The search covers 9 crystals of two elements and seeks a density of 6.200 g/cm³, within 0.200 g/cm³, using optB88-vdW in SIESTA for one candidate after another. The table below gives the known mean atomic mass for all candidates.

```
candidate            mean atomic mass (u)
NbP (WC type)                          62
Cd2Pd (I4/mmm)                        110
NaPt2 (cubic Laves)                   138
ScSe (NiAs type)                       62
NaSb (P2_1/c)                          72
TiPd (CsCl type)                       77
NiRu (R-3m)                            80
PbO (wurtzite)                        112
TaSe2 (CdI2 type)                     113
```

In earlier results for crystals of two elements, the density is mostly higher when the mean atomic mass is higher. The candidates are chosen with this in mind. The first result, for TiPd, is 8.060 g/cm³. The result exceeds the target. The search moves to a lower mean atomic mass and takes NbP (62 u), which gives 6.311 g/cm³. This matches the target of 6.200 g/cm³, and the search ends after two runs.